The goal is to find, among 10 crystals that contain tungsten, one with a maximum zone-centre phonon frequency without LO shift of 1037.3 cm⁻¹ to within 30.0 cm⁻¹. We compute the maximum zone-centre phonon frequency without LO shift candidate by candidate, using LDA in VASP. The table gives the mean atomic mass for all the candidates, known beforehand.

| candidate | structure | mean atomic mass (u) |
|---|---|---|
| Al5AgWMo | P4/mmm | 65.3 |
| SrWSeO2 | P4/mmm | 76.5 |
| WSi2 | P6_422 | 80.0 |
| TiTaW2 | Cmm2 | 149.1 |
| WMoSi4 | C2/m | 65.4 |
| TiNiWMo | F-43m | 96.6 |
| W3MoO12 | P4/mmm | 52.5 |
| HfWC2 | R-3m | 96.6 |
| W3MoO12 | I4mm | 52.5 |
| WSi2 | P6_222 | 80.0 |

So for crystals that contain tungsten, earlier results say the mean atomic mass and the maximum zone-centre phonon frequency without LO shift mostly move in opposite directions. A higher mean atomic mass tends to mean a lower maximum zone-centre phonon frequency without LO shift, and we pick on that basis.

1. Our first calculation is for WSi2 (P6_222), which comes to 424.9 cm⁻¹.
2. The result lies below the target. The next candidate therefore has a lower mean atomic mass, namely W3MoO12 (P4/mmm) at 52.5 u, and gives 1042.3 cm⁻¹.

So the search is over, since this crystal is the one being looked for.